At which shear strain ε_xy does the band gap of MgTe (zinc blende) reach 2.26 eV, within 0.01 eV? We answer this with calculations using LDA in the unnamed code. Runs can be done at 0, +0.29, +0.57, +0.86, +1.14, +1.43, +1.71 and +2 %, and at no other setting.

Starting at 0 %, the calculation gives 2.38 eV. The result of the first run, made at the edge of the range of settings, was above the target. This leaves settings on one side only. Of these, +1.14 % is run next, with the result 2.30 eV. A straight line through the last two runs reaches the target at about +1.71 %. The nearest available setting is +1.71 %, and it gives 2.26 eV. The run at +1.71 % gives 2.26 eV and meets the target. In total, three runs were made.